Calculations with rVV10 in the unnamed plane-wave code are used to determine the biaxial strain in the (0001) plane at which the minimum direct gap of MgZrGe2O5 (P3m1) comes to 1.084 eV, within a tolerance of 0.010 eV. In answering it, we can draw only on calculations at -0.75, 0, +0.75 and +1.5 %, the settings at which runs are possible.

The search opens with a run at 0 %, and the result is 1.064 eV. The result is too low, but a single run leaves the direction open. A second calculation at +0.75 % gives 1.113 eV. Between the neighbouring settings 0 % and +0.75 % the result passes the target of 1.084 eV, but neither of them lands within the tolerance. The search therefore stops here, with 0 % as the closest setting at 1.064 eV. Drawing a straight line between the two results, one would expect to hit the target at about +0.31 %.